Locating the biaxial strain in the (001) plane at which In2TeS (Ima2) reaches a set density

The question for In2TeS (Ima2) is which biaxial strain in the (001) plane gives a density of 5.10 g/cm³ within 0.01 g/cm³. Runs with PET-OMat-S in UPET settle it. The setting can take the values -1.2, 0, +1.2 and +2.4 %, and runs at intermediate settings are not possible.

We start at 0 % and obtain 5.27 g/cm³. Setting +2.4 % is tried next and gives 5.10 g/cm³. The choice follows from the last result being too high, since stretching a crystal usually lowers its density. This is within the tolerance, so the search stops here.